Selection by shear modulus among crystals of three elements

The search concerns which of 10 crystals of three elements has a shear modulus of 121.31 GPa to within 5.00 GPa. Candidates are evaluated one by one using PET-OMat-S in UPET 0.3.1. The following table lists the candidates together with their volume per atom, taken from earlier calculations.

| candidate | structure | volume per atom (Å³) |
|---|---|---|
| HfTa2N3 | P-6m2 | 11.301 |
| Y2Sc3N5 | R-3m | 12.797 |
| ZrNbN2 | P-3m1 | 11.887 |
| TaAl2Ni | I4/mmm | 14.851 |
| NiPtF6 | R-3 | 12.754 |
| VGeO4 | Cmmm | 10.041 |
| HfSnO4 | Cmmm | 12.684 |
| Th2Sn3Bi3 | R-3m | 29.097 |
| Si4SnC5 | I-4m2 | 11.515 |
| CrCoGe2 | P2_1 | 13.189 |

Candidates are selected on the basis that, for crystals of three elements, earlier results mostly link a larger volume per atom with a lower shear modulus.

For NiPtF6, chosen as the starting candidate, the shear modulus is found to be 27.23 GPa. As the result is too low, HfTa2N3 is calculated next, its volume per atom of 11.301 Å³ being smaller. It yields 139.98 GPa. A straight line through the last two results places the target at a volume per atom of about 11.542 Å³. Of the remaining candidates, Si4SnC5 (11.515 Å³) lies closest and gives 151.38 GPa. The result for Si4SnC5 moves away from the target, contrary to the rule of thumb, indicating that volume per atom alone does not determine the outcome. The search is continued. A larger volume per atom is sought next because the value is too high, and HfSnO4, with a volume per atom of 12.684 Å³, gives 78.78 GPa. From a straight line through the two most recent results, a volume per atom of about 11.999 Å³ is expected to meet the target. ZrNbN2 (11.887 Å³) comes closest among those left and gives 122.97 GPa. This result is within the tolerance, so this crystal was identified as the one sought.